### Setting the electron affinity of YScN2 (P4/mmm) by variation of thickness of a film with (110) faces

Calculations with HSE03, performed in VASP 6.6.1, were used to establish at which thickness of a film with (110) faces the electron affinity of YScN2 (P4/mmm) came to 2.67 eV within a tolerance of 0.01 eV. Before these calculations, the structures were relaxed with PBE. The calculations were restricted to 4.7, 7.1, 9.5 and 11.8 Å, and no other settings were available.

A first calculation was carried out at 11.8 Å and gave 2.79 eV. Because the opening run sat at an extreme of the range and its result exceeded the target, the search continued from the one side left open. Setting 9.5 Å was tried next and yielded 2.68 eV. This value satisfied the tolerance set for the target, and the search finished after two runs in total.